Target minimum direct gap of Zn2GeSnO6 (C2/m): search over strain along [001] under uniaxial stress

The strain along [001] under uniaxial stress at which the minimum direct gap of Zn2GeSnO6 (C2/m) comes to 2.389 eV, within 0.008 eV, is sought. Calculations were performed with LAK in VASP. The geometries were taken from an earlier relaxation with r2SCAN. No settings other than -2, -1, 0, +1 and +2 % were considered in the calculations.

The search is started at 0 %, where 2.425 eV is obtained.

This is too high, and the direction cannot be told from one run, so a second run is made at -1 %, giving 2.468 eV.

The target is estimated at about +0.8 % by a straight line through the two latest runs. The nearest setting that can be used is +1 %, and it gives 2.384 eV.

This value lies within the tolerance, so the search was concluded after three runs.